Using PET-OMat-S in UPET 0.3.1, I searched for the biaxial strain in its plane at which the calculated mean nearest-neighbour distance of HfSn2SeS5 (single layer) equals 2.592 Å to within 0.002 Å. Calculations can be carried out only at the following settings: -2.4, -1.2, 0, +1.2 and +2.4 %.

The first run, at 0 %, gave 2.581 Å. Given that stretching a crystal usually moves its atoms apart, and that the value so far was too low, the appropriate next setting was +2.4 %. At this setting I found 2.601 Å. A straight line through the last two runs reaches the target at about +1.3 %. The nearest available setting is +1.2 %, which gave 2.591 Å. This lies within the tolerance around the target of 2.592 Å, so I ended the search after three runs.